Determination of the biaxial strain in the (001) plane at which RhBi2 (P2_1/c) attains a prescribed volume per atom

The task is to find the biaxial strain in the (001) plane at which the volume per atom of RhBi2 (P2_1/c) reaches 24.8 Å³, within 0.1 Å³. This is answered by calculations with r2SCAN in VASP 6.6.1. A run may be performed at each of the settings -3, -1.5, 0, +1.5 and +3 %, but at no other setting.

At -1.5 %, the first calculation yields 24.4 Å³. It is known that stretching a crystal usually gives it more volume. As the value so far is too low, the next setting lies on the side this indicates, and the run at 0 % gives 24.8 Å³. This is within the tolerance, and the search ends here.